Which of these 15 crystals of space group R3 has a band gap of 4.75 eV, within 0.10 eV? We calculate the band gap with HSE06 in VASP 6.6.1, one candidate at a time. The crystal structures were relaxed beforehand with a different method, PBEsol. To guide the search we use the mean atomic mass, already known for each candidate and listed below.

```
candidate   mean atomic mass (u)
TiFe2PbO6                  46.28
Li2BiPO6                   34.98
Sc3BiO6                    43.98
Cd2GeSnO6                  51.22
SrTiFe2O6                  34.32
YAlGaBiO6                  49.06
MgZnGe2O6                  33.09
Na2VBiO6                   40.19
Co4Si3Ge                   49.08
Li2HfMoO6                  38.43
ScGa2InO6                  39.52
Li2BiSbO6                  44.06
ScAl2BiO6                  40.39
NaLiTaNbS6                 49.61
Li2BiAsO6                  39.38
```

Earlier results for crystals of space group R3 suggest a trend: a higher mean atomic mass usually comes with a smaller band gap. The choice of candidates follows this trend.

We start with Li2BiAsO6. Its band gap is 3.11 eV. To bring the result up, we pick a crystal with a lower mean atomic mass, namely MgZnGe2O6 at 33.09 u. The calculation gives 4.90 eV. Drawing a straight line through the two latest results, we expect the target at a mean atomic mass of about 33.62 u. We take SrTiFe2O6, at 34.32 u, and obtain 3.21 eV. After three runs, the search ends without a match. The results so far, together with the rule that guided the search, place the wanted crystal at a mean atomic mass between 33.09 u and 34.32 u, but none of the untried candidates falls in that range. The closest result was that of MgZnGe2O6, at 4.90 eV.